**Tuning the product of resistivity and mean free path of K (bcc) by varying the pressure**

Runs with LDA in Elk are to find the pressure at which the product of resistivity and mean free path of K (bcc) is 18.063 ×10⁻¹⁶ Ω m², within 0.200 ×10⁻¹⁶ Ω m². All structures had been relaxed with PBEsol before these calculations. Choice of setting is restricted to 0, 1, 2 and 3 GPa.

Run 1, at 0 GPa, gives 21.721 ×10⁻¹⁶ Ω m². Since the first run already sat at an end of the range and came out too high, the search can only move the other way. 2 GPa gives 17.981 ×10⁻¹⁶ Ω m². This lies within tolerance. No further runs are needed. By interpolation between runs, 18.063 ×10⁻¹⁶ Ω m² itself lies at about 1.96 GPa.